The goal is a formation energy of −1.38 eV/atom, within 0.06 eV/atom. The candidates are 10 crystals that contain tin. We compute them one by one using PBEsol in GPAW.

From earlier calculations, we already know the mean nearest-neighbour distance of each candidate. Here they are.

```
candidate          mean nearest-neighbour distance (Å)
Si3Sn3N8 (P-6)                                  1.8228
Ge2SnPbSe2S2 (P1)                               2.6277
SiGe10Sn4C (Pm)                                 2.4066
Cu2SnS3 (Cc)                                    2.2992
GeSn3Pb4 (P-43m)                                2.8148
AgAu6Sn5 (P3m1)                                 2.8558
GeSnO4 (F-43m)                                  1.7682
SiGeSn2O6 (R3)                                  1.8771
CuAg2Sn (P3m1)                                  2.7194
SiSn2CO8 (Cmmm)                                 1.6628
```

Among crystals that contain tin, earlier results link the two properties. A larger mean nearest-neighbour distance mostly comes with a higher formation energy. That guides the next choice. We calculate Cu2SnS3 first and get −0.38 eV/atom. The result is too high, so the next mean nearest-neighbour distance should be smaller. SiSn2CO8 has 1.6628 Å. It gives −1.40 eV/atom. That result falls inside the tolerance. The search ends here with this crystal, after two runs.